## Finding the share of Te replaced by S that gives Mg3CdTe3Se (Pmm2) a chosen lattice parameter c

For Mg3CdTe3Se (Pmm2), the lattice parameter c should reach 5.96 Å, within 0.03 Å. The task is to find the share of Te replaced by S at which this happens. Each run is a PET-MAD-S 1.6 calculation in UPET. Results can be computed for 0, 33.3, 66.7 and 100 %, but not for any other setting.

The first calculation is at 0 %. The result is 6.35 Å.

A value above the target at the end of the range leaves only one direction open. The run with 66.7 % comes next and gives 5.98 Å.

This result is within the tolerance of the target. The search ends here.